We looked for the biaxial strain in the plane normal to [001] at which the pressure of BN (wurtzite) comes to -4.14 GPa, give or take 0.70 GPa. All runs were done with PBEsol in the unnamed plane-wave code. Runs exist for +0.6, +1.2, +1.8, +2.4 and +3 % and for no other settings.

We start at +2.4 %, which gives -15.46 GPa. The value so far is too low. Since stretching a crystal lowers the pressure in it, the next setting to try is +1.2 %, which gives -8.17 GPa.

From the last two runs, a linear estimate gives roughly +0.54 %. The next run is at +0.6 %, the nearest available, and gives -4.20 GPa. That result is within the tolerance, which ends the search.